## Selection from crystals of space group I-42m for a given band gap

Search among 13 crystals of space group I-42m for a band gap of 3.59 eV within 0.20 eV, calculating one candidate at a time with SCAN in VASP 6.6.1. Geometries come from an earlier relaxation with r2SCAN. Mean atomic mass, already known, for each candidate:

| candidate | mean atomic mass (u) |
|---|---|
| Hg4Te3Se | 158.02 |
| LaSn2O6 | 52.48 |
| Au2HgSiTe4 | 141.63 |
| GaAgHg2Te4 | 136.15 |
| LaAl2BiO6 | 49.78 |
| In2CdGeAs4 | 89.30 |
| KLaZr2O6 | 45.64 |
| KLaSn2O6 | 51.14 |
| LuScAl2O6 | 36.99 |
| CdCu2GeTe4 | 102.82 |
| CaSn2PbO6 | 58.07 |
| KLaTi2O6 | 36.97 |
| KLaHf2O6 | 63.10 |

Among crystals of space group I-42m, a higher mean atomic mass has mostly gone with a smaller band gap in earlier results. The choice follows this.

Beginning with CaSn2PbO6, the result is 2.24 eV.

That is too low, so the next candidate has a lower mean atomic mass: LuScAl2O6, with 36.99 u. It gives 3.46 eV.

That meets the target. The search ends with this crystal after two runs.